This workflow searches for the pressure that brings the effective hole mass of YGaIn2N4 (Pm) to 2.01 mₑ (tolerance 0.01 mₑ). Each run is an optB88-vdW calculation in SIESTA 5.4.2. Runs are possible at 0, 1.5, 3 and 6 GPa and at no other setting.

We start at 0 GPa, which gives 2.10 mₑ.

The first run used a setting at the end of the available range, and its result was too high. Only settings on one side therefore remain, and the next to try is 1.5 GPa, which gives 2.04 mₑ.

The last step went the right way but not far enough, so the next run is at 3 GPa. It gives 2.01 mₑ.

The result is close enough to 2.01 mₑ, and the search stops here after three runs.